## Screening crystals of three elements for a target maximum instantaneous d-shell moment

This search aims to find which of 12 crystals of three elements reaches a maximum instantaneous d-shell moment of 1.306 μB, to within 0.040 μB. The calculations use PBEsol+DMFT in w2dynamics 1.1.5 on the bands of Quantum ESPRESSO 7.5, one crystal after another. These calculations started from structures already relaxed with r2SCAN. DMFT describes the paramagnet at 600 K. The table below gathers the maximum lasting d-shell moment of each candidate, taken from earlier calculations.

| candidate | structure | max. lasting moment of a d shell (μB) |
|---|---|---|
| ZnPdO2 | R-3m | 0.08 |
| Ti3GaC2 | P6_3/mmc | 0.08 |
| Fe2CoSi | F-43m | 2.43 |
| Co2SiGe3 | Pn-3m | 0.05 |
| Ta2CuO6 | P4_2/mnm | 0.91 |
| Al8Pt7Ru | Pm-3m | 0.22 |
| Zr2VC3 | P-3m1 | 0.19 |
| Al4Ni3Cu | Cmmm | 0.03 |
| In2Ni6C | Fm-3m | 0.04 |
| V2Ir3Ru3 | R-3m | 0.13 |
| LiCo2Si | Heusler | 0.10 |
| MgZr2Ti | P4/mmm | 0.08 |

Past results for crystals of three elements suggest that a larger maximum lasting d-shell moment mostly comes with a larger maximum instantaneous d-shell moment. The search leans on that tendency when picking candidates.

First in line is Fe2CoSi, with a calculated maximum instantaneous d-shell moment of 2.668 μB. That is too high, so the next candidate should have a smaller maximum lasting d-shell moment: Zr2VC3, with 0.19 μB. It gives 1.734 μB. The value lies above the target. A smaller maximum lasting d-shell moment is needed, and Al4Ni3Cu, with 0.03 μB, gives 0.925 μB. Joining the last two results with a straight line points to a maximum lasting d-shell moment of about 0.11 μB. Among those still untried, LiCo2Si (0.10 μB) is nearest, and its result is 1.333 μB. That is within the tolerance, so this crystal is the one the search was looking for, found after four runs.